Among 9 crystals of space group P3m1, one with a formation energy of 0.20 eV/atom, within 0.04 eV/atom, is wanted. Calculations with SevenNet-0 in SevenNet treat one candidate at a time. The following table gives the mean nearest-neighbour distance of the candidates. The values come from earlier calculations.

| candidate | mean nearest-neighbour distance (Å) |
|---|---|
| MgHfN2 | 2.08 |
| Zr2Cu3Ag | 2.75 |
| Al3InC2O2 | 1.95 |
| YAl4BN6 | 1.85 |
| TaW2MoN4 | 2.19 |
| Al2Cu2Ag2Au3 | 2.65 |
| Cd3HgSeS3 | 2.60 |
| GaAuO2 | 1.98 |
| Be7HgTe2S6 | 2.15 |

For crystals of space group P3m1, previous results link the two properties. A larger mean nearest-neighbour distance usually comes with a higher formation energy. This guides the choice. The search starts with GaAuO2. The result is -0.75 eV/atom. Since the value is too low, the next candidate should have a larger mean nearest-neighbour distance. For Al2Cu2Ag2Au3 (2.65 Å), the result is -0.15 eV/atom. The next candidate, Zr2Cu3Ag, has a larger mean nearest-neighbour distance of 2.75 Å, since the last result was too low. It gives 0.20 eV/atom. The tolerance is satisfied. The search ends with this crystal.